**Which of the crystals of space group Imma reaches the wanted density**

Task: among 8 crystals of space group Imma, find one whose density is 9.0 g/cm³, within 0.4 g/cm³. The density comes from PET-OMat-S calculations in UPET 0.3.1, done one at a time. The candidates and their known mean atomic masses are as follows.

| candidate | mean atomic mass (u) |
|---|---|
| MgZnSe2 | 61.91 |
| CoIrW | 145.00 |
| SrPdPt | 129.71 |
| LuFePt | 141.97 |
| CrCuSnS4 | 51.78 |
| CoPd | 82.68 |
| PdMoS4 | 55.10 |
| NbCoCu | 71.80 |

Previous results for crystals of space group Imma suggest a link: a higher mean atomic mass mostly comes with a higher density. The choice of candidates follows this.

The first calculation, for PdMoS4, gives 4.6 g/cm³. Too low. The search moves to a higher mean atomic mass and takes CoPd (82.68 u). Its result is 10.3 g/cm³. A straight line through the last two results reaches the target at a mean atomic mass near 76.39 u. Next is NbCoCu, closest at 71.80 u, which gives 9.0 g/cm³. That settles it: this is the crystal that was looked for.